We look for a c-axis thermal expansion coefficient at 300 K of 7.07 ×10⁻⁶/K, within 0.20 ×10⁻⁶/K, among 11 crystals that contain hafnium. One crystal is calculated at a time. The method is PBEsol, and the program is VASP 6.6.1.

The table below lists the shear modulus of each candidate. These values come from earlier calculations.

| candidate | shear modulus (GPa) |
|---|---|
| Hf2TaC2N (P-3m1) | 204.5 |
| ZrHfN2 (R-3m) | 165.9 |
| HfBeSi (P6_3/mmc) | 125.8 |
| HfGeS (P4/nmm) | 91.7 |
| HfAu2 (I4/mmm) | 39.5 |
| Hf2TiC3 (P-3m1) | 186.3 |
| HfTaC2 (P-3m1) | 170.9 |
| HfTiC2 (P4/mmm) | 186.5 |
| HfSiO (P4/nmm) | 118.5 |
| HfPd2 (I4/mmm) | 42.5 |
| HfTaC2 (R-3m) | 221.3 |

The choice of candidate relies on earlier results for crystals that contain hafnium. In those results, the c-axis thermal expansion coefficient at 300 K is mostly smaller where the shear modulus is higher. Candidate one is HfTaC2 (R-3m). Its calculated c-axis thermal expansion coefficient at 300 K is 5.30 ×10⁻⁶/K. The value falls short of the target. The search moves to a lower shear modulus. ZrHfN2 has 165.9 GPa and gives 5.57 ×10⁻⁶/K. The result is below the target. The next candidate should have a lower shear modulus. That is HfSiO, at 118.5 GPa, which gives 6.47 ×10⁻⁶/K. A linear estimate from the last two results points to a shear modulus near 86.9 GPa. The closest remaining candidate is HfGeS (91.7 GPa). Its result is 7.20 ×10⁻⁶/K. This matches the target of 7.07 ×10⁻⁶/K within the tolerance. The search ends with this crystal.